### Tuning the change in volume per atom of ZnS (zinc blende) by pressure

At what pressure does ZnS (zinc blende) have a change in volume per atom of -2.50 %, within 0.30 %? Calculations with WC in GPAW 26.7.0 answer this. The data cover the settings 1.5, 3, 4.5 and 6 GPa and no others.

A first calculation at 4.5 GPa returns -4.89 %. Too low, and with only one point the trend is unknown. A run at 1.5 GPa gives -1.78 %. Since the results at 1.5 GPa and 4.5 GPa lie on either side of the target, 3 GPa is tried next, giving -3.40 %. Between 1.5 GPa and 3 GPa, which are neighbours among the available settings, the result passes through -2.50 %, yet neither run lands within the tolerance. The search ends with 1.5 GPa as the closest, at -1.78 %. Interpolating linearly gives about 2.2 GPa.